### Which of the crystals with the zinc-blende structure has the estimated Vickers hardness I was after

I wanted to find, among 14 crystals with the zinc-blende structure, one with an estimated Vickers hardness of 7.3 GPa give or take 0.7 GPa. Each candidate was calculated in turn with PET-OMAD-S in UPET 0.3.1.

For each candidate, the bulk modulus is known from earlier calculations and is shown below.

```
candidate  bulk modulus (GPa)
AlN                    193.93
AlP                     82.88
BSb                     99.07
InSb                    48.62
SiGe                    76.61
GaAs                    63.67
GaSb                    47.97
AlAs                    67.44
AlSb                    47.47
SiC                    212.56
GaP                     78.43
BP                     159.49
BAs                    133.71
InP                     63.42
```

For crystals with the zinc-blende structure, earlier results show that those with a higher bulk modulus mostly have a higher estimated Vickers hardness, so I used that to guide the choice. I started with GaSb, which gives 3.9 GPa. The value is too low, so SiGe is tried next for its higher bulk modulus of 76.61 GPa. It gives 7.0 GPa. So this crystal is the answer, after two runs.